Picking a crystal from crystals of four elements by its Debye temperature

I looked for a crystal among 10 crystals of four elements with a Debye temperature of 286 K, give or take 10 K. Each candidate was calculated in turn with MACE-MPA-0 in MACE 0.3.16.

The candidates, with their known mean atomic mass:

| candidate | structure | mean atomic mass (u) |
|---|---|---|
| AlFeBi2O6 | R3 | 59.68 |
| Ca6SiCO2 | Fm-3m | 31.26 |
| TaNbIn2O8 | P2 | 52.62 |
| Nb2NiIrSi2 | R-3m | 82.15 |
| HfSi3PbO9 | P-6c2 | 43.85 |
| BaGaBO4 | Pnma | 40.27 |
| In4B2Sb3As3 | C2 | 89.25 |
| HfTiNb2N4 | P2/m | 58.52 |
| HgSiSbN | P3m1 | 91.11 |
| KScNb2O6 | Amm2 | 36.59 |

Among crystals of four elements, a higher mean atomic mass has mostly gone with a lower Debye temperature in earlier results, so I let that guide which candidate to try. I began with BaGaBO4 and got 400 K. To bring the value down I chose AlFeBi2O6, with a higher mean atomic mass (59.68 u). It gives 353 K. The linear estimate from the last two points gives a mean atomic mass of about 87.35 u. Of the remaining crystals, In4B2Sb3As3 comes closest at 89.25 u, with 206 K. Since the result is below the target, I picked Nb2NiIrSi2, with a lower mean atomic mass of 82.15 u. Its result is 293 K. That is close enough to 286 K, so the search ends with this crystal.